This section finds the pressure at which Sn3PbS4 (R-3m) has a change in volume per atom of -2.19 %, within 0.30 %. The runs use r2SCAN in VASP. Values can be obtained at 1.5, 3, 4.5 and 6 GPa, but not in between.

Starting at 6 GPa, the value is -8.12 %. Too low a result at the end of the range leaves only one direction open. The first run gave such a result. The next run therefore uses 3 GPa. It yields -4.49 %. A linear estimate from the last two runs puts the target near 1.1 GPa. The closest available setting is 1.5 GPa, which gives -2.38 %. This meets the target of -2.19 % within the tolerance. The search is complete.